# Screening point defects in crystals that contain magnesium for a particular maximum gap near the Fermi level

Among 10 point defects in crystals that contain magnesium, the search is for a crystal with a maximum gap near the Fermi level of 3.581 eV, allowing 0.100 eV. Each candidate's maximum gap near the Fermi level is computed in turn with PBE in SIESTA.

The table below lists the candidates together with their change in volume per atom, as obtained in earlier calculations.

| candidate | crystal structure | defect | change in volume (%) |
|---|---|---|---|
| NaLaMg4Bi4 | P2/m | 25% Te | -0.789 |
| Mg2VBr6 | P-31m | 16.7% Se | -1.677 |
| Mg6ZnO7 | R-3m | 4.76% N | 0.757 |
| Mg4SiGeO8 | P3m1 | Li-doped, cell of 28 atoms | 2.120 |
| MgCd4Se4S | Imm2 | 12.5% As | -0.143 |
| MgZnO2 | P3m1 | 4.17% N | 0.211 |
| SrMg2Bi2 | P-3m1 | 16.7% Sn | -0.661 |
| KMgF3 | cubic perovskite | 12.5% Bi | 9.376 |
| MgZnSe2 | P6_3mc | 25% Cu | -0.994 |
| Ba4MgZnAs4 | I222 | 12.5% Cs | 1.637 |

The choice of candidates is guided by a trend seen in earlier results for point defects in crystals that contain magnesium, in which a larger change in volume per atom is mostly accompanied by a larger maximum gap near the Fermi level. The first candidate is KMgF3 with 12.5% Bi, whose maximum gap near the Fermi level comes out as 5.669 eV. The result exceeds the target, and the search turns to a smaller change in volume per atom. The choice is Li-doped Mg4SiGeO8, at 2.120 %, which yields 3.561 eV. That matches the target of 3.581 eV, so this crystal is the one being looked for.